## GaInO3 (C2/m): choosing the biaxial strain in the (001) plane to reach a target minimum direct gap

Using PBE in CP2K, we look for the biaxial strain in the (001) plane at which the minimum direct gap of GaInO3 (C2/m) equals 1.89 eV to within 0.04 eV. All structures used here were first relaxed with PBEsol. Keep in mind that calculations can be run only at -3, -1.5, 0, +1.5 and +3 %, so the answer has to be one of these settings.

The search begins at -3 %, with a result of 1.98 eV. Because the first run already sat at the end of the range and came out too high, every remaining setting lies on one side of it. We therefore continued with 0 % and obtained 1.68 eV.

A linear estimate from the last two runs puts the target near -2.1 %. We run at -1.5 %, the closest setting available, and get 1.87 eV. The search stops at -1.5 %, where the result of 1.87 eV meets the target. It took three runs in all.